This record addresses the following question: at which pressure does the density of B2PN (P-6m2) reach 2.26 g/cm³, within 0.01 g/cm³? The answer is determined by calculations with LDA in Quantum ESPRESSO. Calculations are available only at the following settings: 0, 1, 2 and 3 GPa.

At 2 GPa, the initial calculation yields 2.30 g/cm³.

As pressure raises the density, and the value obtained so far was too high, the search continued with 0 GPa. The result was 2.14 g/cm³.

As 0 GPa and 2 GPa give values on either side of the target, the next run is at 1 GPa, with a result of 2.23 g/cm³.

Between the adjacent settings 1 GPa and 2 GPa the result passes 2.26 g/cm³, but neither setting gives a value within the tolerance. The best available is 1 GPa, which gives 2.23 g/cm³. Interpolating linearly between the two suggests that the target would be reached near 1.4 GPa.

For reference, every run described above is collected in the table below, in chronological order.

| pressure (GPa) | density (g/cm³) |
|---|---|
| 2 | 2.30 |
| 0 | 2.14 |
| 1 | 2.23 |